Here we search 8 crystals of four elements for one whose effective hole mass comes to 1.597 mₑ within 0.060 mₑ. Calculations with MS2 in VASP are run for one candidate at a time. The structures themselves come from an earlier relaxation with PBEsol, not from the method used for the properties.

Before starting, it helps to look at the band gap of the candidates, which earlier calculations have already provided.

```
candidate     structure  band gap (eV)
Mg4TeSeS2           R3m           1.91
Cs4Pb4Br11Cl         Pm           3.13
AlGaInP3           Imm2           1.84
Y2Sc2GaN5           R3m           0.65
ZrTiSn2O6          I4mm           1.42
Hf2TiSnO8          P3m1           4.10
Na2Ag2TeSe         P4mm           0.43
AlIn2SbAs2         P3m1           0.30
```

Earlier results for crystals of four elements show that those with a larger band gap mostly have a larger effective hole mass. We used this to guide our choice of candidates. We start with Mg4TeSeS2. Its effective hole mass is 0.503 mₑ. That is too low. The next candidate should have a larger band gap, so we choose Hf2TiSnO8, with 4.10 eV, and obtain 1.642 mₑ. With this result the crystal meets the requirement, and the search stops.